The task is to find, among 12 crystals of two elements, one whose band gap is 0.89 eV, within 0.20 eV. Candidates are calculated one after another with HSE03 in VASP 6.6.1. Structural relaxation was done beforehand, with rev-vdW-DF2.

Here are the candidates with their known mean atomic masses:

| candidate | structure | mean atomic mass (u) |
|---|---|---|
| BSb | P6_3/mmc | 66.28 |
| SnO | Cmc2_1 | 67.35 |
| GeS | Pnma | 52.34 |
| ZnCl2 | R-3m | 45.43 |
| PtSe2 | CdI2 type | 117.67 |
| SnO | zinc blende | 67.35 |
| MnCl2 | R-3m | 41.95 |
| BN | P-6m2 | 12.41 |
| MoTe2 | CdI2 type | 117.05 |
| PbSe | Cmcm | 143.09 |
| MoS2 | P6_3/mmc | 53.36 |
| BN | Fmm2 | 12.41 |

Earlier results for crystals of two elements point to a trend. A higher mean atomic mass mostly comes with a smaller band gap, so we pick candidates accordingly. For SnO (zinc blende), the first crystal calculated, the band gap is 0.00 eV. The result is below the target, which points to a crystal with a lower mean atomic mass. For GeS, with a mean atomic mass of 52.34 u, the value obtained is 1.51 eV. Following a straight line through the last two points, we look for a mean atomic mass near 58.50 u. That leads to MoS2 (53.36 u), with a result of 1.29 eV. The value is above the target. A higher mean atomic mass is therefore sought, and BSb (66.28 u) is calculated next, giving 0.00 eV. The search ends here without a match. Going by the results so far and the rule that guided the search, the crystal we want should have a mean atomic mass between 53.36 u and 66.28 u, but none of the untried candidates falls in that range. The closest result came from MoS2, at 1.29 eV.